# Screening crystals that contain nitrogen by electronic permittivity

Which of these 11 crystals that contain nitrogen reaches an electronic permittivity of 9.6, to within 0.2? To find out, we run PBEsol calculations in VASP 6.6.1, one crystal after another. Each candidate's band gap is known from previous calculations and is listed below.

| candidate | structure | band gap (eV) |
|---|---|---|
| Sc2InN3 | Immm | 1.1 |
| ScAl2InN4 | R-3m | 1.4 |
| Ba2SiGeN4 | I-4 | 2.4 |
| AlGa2N3 | Immm | 1.3 |
| AgNO3 | R-3c | 1.5 |
| Sc2GaInN4 | P2/m | 1.5 |
| Al2InN3 | Immm | 2.5 |
| LiMgN | P4_2/mmc | 2.1 |
| Li3BN2 | I4_1/amd | 3.2 |
| Li2PNO2 | Cmc2_1 | 5.7 |
| AlN | wurtzite | 4.1 |

The search draws on a trend seen in earlier results for crystals that contain nitrogen: a larger band gap mostly comes with a lower electronic permittivity. We start with Li2PNO2, which gives 3.0. Since we fell short, the next choice is AlGa2N3, with a smaller band gap of 1.3 eV. Its result is 6.9. Below target. Going to a smaller band gap, we calculate Sc2InN3 (1.1 eV) and get 9.5. That matches 9.6 within the tolerance, so this crystal is the one, found after three runs.